Looking through crystals that contain nitrogen for the right band gap

Which of the 13 crystals that contain nitrogen has a band gap of 5.781 eV, give or take 0.200 eV? I checked one candidate at a time with G0W0@PBE calculations in VASP. These calculations start from structures that had already been relaxed with rev-vdW-DF2.

Each candidate's mean atomic mass was known in advance:

| candidate | structure | mean atomic mass (u) |
|---|---|---|
| BN | R3m | 12 |
| BN | zinc blende | 12 |
| AuBiNF | P3m1 | 110 |
| GaN | P6_3/mmc | 42 |
| Ga2B2AsN3 | Pmm2 | 35 |
| BN | wurtzite | 12 |
| Ge2IN | Pmn2_1 | 72 |
| BN | P-6m2 | 12 |
| AlBN2 | P3m1 | 16 |
| ZnPbNCl | P3m1 | 81 |
| AlB2N3 | Cm | 15 |
| B6AsN5 | R32 | 17 |
| AlBN2 | Pm | 16 |

Among crystals that contain nitrogen, a higher mean atomic mass has mostly gone with a smaller band gap in earlier results. That steered which candidate I picked next.

1. AlB2N3 came first and gave 4.569 eV.
2. The value was below the target. Going to a lower mean atomic mass meant BN (R3m), at 12 u, which gave 5.686 eV.

Since this is within the tolerance, this crystal is the answer, found after two runs.